The goal: among 11 crystals of two elements, find a mean nearest-neighbour distance of 2.202 Å. Within 0.060 Å is fine. The mean nearest-neighbour distance comes from WC, run in SIESTA 5.4.2, candidate by candidate.

Here's the mean atomic mass of each candidate. That part is known already.

\begin{tabular}{lrr}
\hline
candidate & structure & mean atomic mass (u) \\
\hline
SrPb3 & Cu3Au type & 177.30 \\
MgS & NiAs type & 28.18 \\
Ni3Ru & Cu3Au type & 69.29 \\
CdS & zinc blende & 72.23 \\
NbMo4 & Fmmm & 95.34 \\
MgS & P6\_3mc & 28.18 \\
CsCl & rock salt & 84.18 \\
MgH2 & Pbcn & 8.77 \\
TaO2 & I4\_1/amd & 70.98 \\
HfO2 & fluorite & 70.16 \\
Si11Pb & P3m1 & 43.01 \\
\hline
\end{tabular}

In crystals of two elements, earlier results link the two. A higher mean atomic mass mostly means a larger mean nearest-neighbour distance. We let that steer the choice.

1. First candidate: SrPb3. Result: 3.520 Å.
2. Above target. Next is HfO2, whose mean atomic mass is lower, at 70.16 u. We get 2.183 Å.

That is close enough to 2.202 Å. We are done after two runs.